The mean nearest-neighbour distance of Ag (P6_3/mmc) is to be brought to 2.8533 Å, within 0.0030 Å, by choosing the shear strain between [1-100] and [0001]. Calculations use EAM in LAMMPS. Only the settings 0, +2.25, +4.5 and +6.75 % are available for calculation.

A first calculation at 0 % gives 2.8869 Å. A value that is too high at the end of the range leaves only one direction open. This was the case for the first run. The next run used +2.25 %. The calculation gave 2.8775 Å. A linear estimate from the last two runs places the target near +8.0 %. The run at +6.75 %, the nearest available setting, gives 2.8350 Å. A linear estimate gives about +4.8 %. The nearest setting that can be used is +4.5 %. It gives 2.8550 Å. The deviation from 2.8533 Å is within the tolerance. In total, the search took four runs.

All runs described above are collected in the following table in chronological order.

| strain (%) | mean nearest-neighbour distance (Å) |
|---|---|
| 0 | 2.8869 |
| 2.25 | 2.8775 |
| 6.75 | 2.8350 |
| 4.5 | 2.8550 |